Tuning the band gap of SnO2 (rutile) by share of Sn replaced by Si

To find the share of Sn replaced by Si giving SnO2 (rutile) a band gap of 4.3 eV (tolerance 0.2 eV), a series of HSE06@PBE calculations was run in GPAW 26.7.0. The calculations were performed on structures previously relaxed with r2SCAN. Calculations are available only at the following settings: 0, 25, 50, 75 and 100 %.

The search starts at 100 %, with a result of 7.7 eV. Run 1 was made at an extreme setting. Its result exceeds the target, which leaves the settings on one side as the only candidates. 75 % follows and yields 5.7 eV.

A straight line through the last two runs reaches the target at about 58 %. The nearest available setting is 50 %, which gives 4.4 eV. This is within the tolerance, and the search ends.